Which of 8 crystals of three elements has a bulk modulus within 3 GPa of 37 GPa? Candidates are calculated one by one with SevenNet-0 in SevenNet. The table lists the volume per atom of each candidate, taken from earlier calculations.

| candidate | structure | volume per atom (Å³) |
|---|---|---|
| CuAgCl2 | P3m1 | 23.0 |
| Hf2Ta3C5 | C2/m | 11.7 |
| InCu4Au | F-43m | 14.4 |
| GaInSb2 | C2/m | 26.3 |
| GaIn2Sb3 | Cc | 34.3 |
| MgZnF4 | Cmmm | 11.8 |
| RbMgF3 | cubic perovskite | 14.1 |
| Zr3Cu4Pb2 | P-62m | 18.5 |

The candidates are crystals of three elements. For such crystals of three elements, earlier results link a larger volume per atom with a lower bulk modulus in most cases. The choice relies on this link.

1. InCu4Au is calculated first and gives 122 GPa.
2. The value exceeds the target, so the search moves to a larger volume per atom. CuAgCl2, at 23.0 Å³, gives 43 GPa.
3. Fitting a straight line to the last two points gives a target volume per atom near 23.7 Å³. GaInSb2, with 26.3 Å³, is the nearest candidate left and gives 39 GPa.

This crystal is the one that was looked for, and the search ends here.